# SiC (R3m): adjusting the strain along [0001] under uniaxial stress to reach a set volume per atom

The task in this exercise is to find the strain along [0001] under uniaxial stress that brings the volume per atom of SiC (R3m) to 10.45 Å³, to within 0.02 Å³, using PBEsol as implemented in VASP. Calculations are available only at the following settings: 0, +1.2, +2.4 and +3.6 %.

The first run, at 0 %, gives 10.35 Å³. So far the result is too low. We know that stretching a crystal usually gives it more volume. Following that, the next run uses +1.2 % and yields 10.45 Å³. This is within the tolerance, so the search ends.